SrHfTiPbO6 (Pmm2), minimum direct gap. Want 2.852 eV, within 0.007 eV. Will scan strain along [100] under uniaxial stress. PBEsol calculations in GPAW 26.7.0. We can compute at -3.6, -2.4, -1.2 and 0 % and at no other settings.

At 0 % the value is 2.874 eV.

The value from the first run was too high. That run was already at an end of the available settings. So the search moves to the one side left. Next is -1.2 %, with 2.851 eV. This meets the target of 2.852 eV. Done after two runs.